Which of 11 sulfur-doped crystals has a maximum gap near the Fermi level of 1.0 eV, within 0.1 eV? The maximum gap near the Fermi level is calculated with GFN1-xTB in tblite, one candidate at a time. Earlier calculations already give the distance to the site's neighbours of each candidate:

```
candidate  crystal structure                                                            defect  mean distance to neighbours (Å)
PtSe2                      –                                  S-doped, sheet, cell of 36 atoms                           2.4385
WSe2                P6_3/mmc                                         S-doped, cell of 24 atoms                           2.4220
WMo3TeSe7                 Cm                                         S-doped, cell of 24 atoms                           2.4637
BP               zinc blende                                         S-doped, cell of 54 atoms                           2.0184
Si3N4                  I-43d                                         S-doped, cell of 28 atoms                           2.1956
BN                     I-4m2  S-doped, −2% biaxial strain in the (001) plane, cell of 32 atoms                           1.7502
B6AsP5                    Cm                                         S-doped, cell of 36 atoms                           2.0156
WMo2Se6                   Cm                                         S-doped, cell of 27 atoms                           2.4338
B3PN2                     Cm                                         S-doped, cell of 36 atoms                           1.9195
MgAg6Cl8               Fm-3m                                         S-doped, cell of 30 atoms                           2.6130
BAs              zinc blende                                         S-doped, cell of 32 atoms                           2.0096
```

Among sulfur-doped crystals, a larger distance to the site's neighbours has mostly gone with a smaller maximum gap near the Fermi level in earlier results. That is used here to pick candidates.

Candidate one is S-doped WMo2Se6, and it gives 1.2 eV.

Too high, so the next pick has a larger distance to the site's neighbours. That is S-doped WMo3TeSe7, at 2.4637 Å, and it comes out at 1.0 eV.

So S-doped WMo3TeSe7 is the match, at 1.0 eV, found after two runs.